## How the biaxial strain in the (001) plane can bring HfTiNb2N4 (Pmm2) to a wanted density

At which biaxial strain in the (001) plane does the density of HfTiNb2N4 (Pmm2) come to 9.48 g/cm³, within 0.02 g/cm³? This question is answered here with PBEsol calculations in VASP. Only the settings -1.5, -0.75, 0, +0.75 and +1.5 % were available for the runs.

Starting at +1.5 %, the calculation returns 9.13 g/cm³. Physics gives a clear hint here: stretching a crystal usually lowers its density. With the value too low, the next setting to try was 0 %, and it produced 9.30 g/cm³. The last two runs give a straight line that meets the target at roughly -1.59 %, and the run at the closest available setting, -1.5 %, gives 9.47 g/cm³. That is within the tolerance, so this run concluded the search.